# Screening films that contain cadmium for a target electron affinity

I ask which of 15 films that contain cadmium has an electron affinity of 3.462 eV, within 0.060 eV, and calculate the electron affinity for one candidate at a time with PBE in GPAW. Before these calculations I relaxed the crystal structures with a different method, PBEsol.

From earlier calculations, the candidates have the band gaps shown here.

| candidate | crystal structure | film | band gap (eV) |
|---|---|---|---|
| Zn5Cd3Hg2O10(11-20) | – | 8 Å, Hg at the surface | 1.095 |
| MgCdSeS(11-20) | P3m1 | 6.3 Å | 2.473 |
| MgCd3Se2S2(010) | Cm | 4.2 Å | 2.517 |
| CdZnS2(11-20) | – | 8 Å, S at the surface | 2.205 |
| ZnCdTeSe(11-20) | P3m1 | 8.6 Å | 1.798 |
| MgCdSe2(110) | Pmn2_1 | 7.6 Å | 1.115 |
| MgCdS2(110) | P4/mmm | 10.6 Å | 0.458 |
| CdS(11-20) | wurtzite | 8.2 Å | 1.912 |
| HgCdTe2(11-20) | P3m1 | 9.2 Å | 1.267 |
| ZnCdTe2(110) | I-42d | 8.9 Å | 1.655 |
| Cd4HgTe5(100) | Imm2 | 4.6 Å | 2.028 |
| Mg2Zn5Cd3O10(11-20) | – | 8 Å, Mg at the surface | 1.194 |
| Cd2As2O7(110) | C2/m | 10.9 Å | 1.893 |
| ZnCdSe2(11-20) | P3m1 | 6.2 Å | 1.973 |
| CdTe(10-10) | wurtzite | 15.9 Å | 1.233 |

Among films that contain cadmium, a larger band gap has mostly gone with a smaller electron affinity in earlier results. I let this guide which candidate to try.

The first candidate is ZnCdTe2(110), and its electron affinity comes out as 3.574 eV. The value exceeds the target. Next comes Cd2As2O7(110), with a larger band gap of 1.893 eV, and it gives 5.199 eV. With Cd2As2O7(110) the value moved the wrong way, which shows that band gap is not the only factor. I carry on. To bring the value down I take MgCd3Se2S2(010), whose band gap of 2.517 eV is larger. It yields 3.502 eV. So this is the crystal the search was meant to find.